Target: a minimum optical phonon frequency of 67.0 cm⁻¹, within 2.0 cm⁻¹, among 11 crystals of space group Cm. Each candidate is calculated separately with PET-OMat-S+D3(BJ) in UPET.

We already have the volume per atom for all candidates from earlier calculations:

| candidate | volume per atom (Å³) |
|---|---|
| GaIn2SbAs2 | 28.6 |
| ZnCd5SeS5 | 24.7 |
| Sn4Se3S5 | 23.9 |
| Hf2Se3S | 23.7 |
| BiSb3Te3Se3 | 29.5 |
| B2PN | 9.5 |
| NbBr2Cl2 | 27.2 |
| Al8Te2Se3S3 | 24.8 |
| InSb3Te4Se2 | 29.5 |
| Cs6ZnSnSe6 | 40.3 |
| As4P3I3 | 25.4 |

Past results on crystals of space group Cm point one way. A larger volume per atom usually comes with a lower minimum optical phonon frequency, and that helps decide what to try.

I started with Cs6ZnSnSe6, which gives a minimum optical phonon frequency of 26.8 cm⁻¹. The result is below the target, so the next candidate should have a smaller volume per atom. BiSb3Te3Se3 has 29.5 Å³ and comes out at 43.0 cm⁻¹. Too low. Going to a smaller volume per atom, I picked NbBr2Cl2 (27.2 Å³), which gives 39.1 cm⁻¹. Against the rule of thumb, NbBr2Cl2 moved away from the target. Volume per atom is a guide, not the whole story. Since the value is below the target, a crystal with a smaller volume per atom is chosen next. This is Sn4Se3S5 (23.9 Å³), which gives 68.0 cm⁻¹. That is the one. Finished after four runs.